## Finding a match in mean nearest-neighbour distance among crystals of three elements

Among 11 crystals of three elements, I looked for one with a mean nearest-neighbour distance of 2.0765 Å, give or take 0.0400 Å. Each candidate was calculated separately with revTPSS in VASP. The table lists the mean atomic mass of each candidate, which was known beforehand:

```
candidate             mean atomic mass (u)
Ge3Sn5Pb2 (Cm)                       122.6
Pb2TeS (P4/mmm)                      143.5
Zr3Mo2Si3 (P6_3/mcm)                  68.7
V2AlC (P6_3/mmc)                      35.2
Sn4Se3S (P4/mmm)                      93.0
GaAlAs2 (P3m1)                        61.6
BeSnAs2 (R3m)                         69.4
Mg3TeC (Pm-3m)                        42.5
Ge4Sn3C (R3m)                         82.3
Ti2GeO6 (C222)                        29.4
CaSb2O6 (P-31m)                       42.2
```

For crystals of three elements, earlier results suggest that those with a higher mean atomic mass mostly have a larger mean nearest-neighbour distance too. That helps narrow down which candidate to try.

1. First up: Ge3Sn5Pb2, with a mean nearest-neighbour distance of 2.6468 Å.
2. That's too high, so next is a crystal with a lower mean atomic mass: BeSnAs2, at 69.4 u. It gives 2.3912 Å.
3. Since the result is above the target, I picked a crystal with a lower mean atomic mass, CaSb2O6 with 42.2 u, and got 2.0543 Å.

It's within the tolerance, so this is the one. Total: three runs.